Which of the crystals of four elements has the wanted formation energy

There are 11 crystals of four elements to choose from. The aim is a formation energy of −0.7669 eV/atom, within 0.0900 eV/atom. Candidates are calculated one after the other with PBE in CP2K.

The following table gives one known value per candidate, the mean atomic mass.

```
candidate,structure,mean atomic mass (u)
YMg2PO6,Cc,26.4
Zn5Cd3Se3S5,Cm,66.3
AlIn3Bi2As2,Cm,117.4
Co2Ni2SiGe,Pm,56.0
HfSiGe2O8,P3,40.0
Na2La2Sb2O,Imm2,83.3
ZnCd2SeS2,Imm2,72.2
ZrHfSe2S2,C2,82.0
Al2Ga2InSb5,R3m,91.7
Hf2TiVO8,P2/m,48.6
Cu2AuPdSn4,Pmm2,113.2
```

We use a rule from earlier results for crystals of four elements. In these crystals, the formation energy mostly rises with the mean atomic mass. So a higher mean atomic mass points to a higher formation energy.

1. Al2Ga2InSb5 is the first candidate. It gives a formation energy of −0.1584 eV/atom.
2. This is above the target. A lower mean atomic mass should help. ZnCd2SeS2 has a mean atomic mass of 72.2 u, and its result is −0.7181 eV/atom.

This crystal meets the target within the tolerance. No further candidates are needed.